Goal: find which of 11 films with (100) faces has an ionisation energy of 5.181 eV, within 0.070 eV. Candidates are calculated one at a time with PBEsol in Quantum ESPRESSO. The band gap of each candidate is known from earlier calculations:

| candidate | crystal structure | film | band gap (eV) |
|---|---|---|---|
| MgCd4Te3Se2(100) | I-4m2 | 4.5 Å | 1.8 |
| TaNbO5(100) | Pmn2_1 | 5.8 Å | 2.3 |
| AlGa2P2N(100) | Imm2 | 7.2 Å | 0.4 |
| GaIn2P3(100) | I-4m2 | 8.1 Å | 1.1 |
| BAsO4(100) | I-4 | 4.5 Å | 2.7 |
| Al2Ga3Sb4As(100) | Imm2 | 8.6 Å | 0.5 |
| GeSnO4(100) | Cmmm | 6.5 Å | 1.2 |
| Sc2GeTe2Se2(100) | Imm2 | 14.0 Å | 0.3 |
| SrBrF(100) | P4/nmm | 6.3 Å | 3.9 |
| MgZnHgTe3(100) | Imm2 | 8.9 Å | 1.3 |
| Mg5ZnO6(100) | C2/m | 6.3 Å | 3.0 |

Among films with (100) faces, a larger band gap has mostly gone with a higher ionisation energy in earlier results, and the choice follows this. MgCd4Te3Se2(100) comes first and gives 5.389 eV. Since the value is too high, we pick GeSnO4(100), whose band gap is smaller at 1.2 eV. The result is 8.178 eV. The result for GeSnO4(100) runs against the rule of thumb, showing that band gap is not the only factor. We continue. Since the value is too high, we pick AlGa2P2N(100), whose band gap is smaller at 0.4 eV. The result is 5.086 eV. A straight line through the last two results meets the target at a band gap of about 0.4 eV, so we calculate Al2Ga3Sb4As(100), the nearest remaining at 0.5 eV, and get 4.694 eV. With Al2Ga3Sb4As(100), the value moved away from the target despite the guide, so band gap does not account for everything. Further candidates follow. Since the value is too low, we pick GaIn2P3(100), whose band gap is larger at 1.1 eV. The result is 5.194 eV. That matches the target of 5.181 eV, so this crystal is the one sought. The search ends after five runs.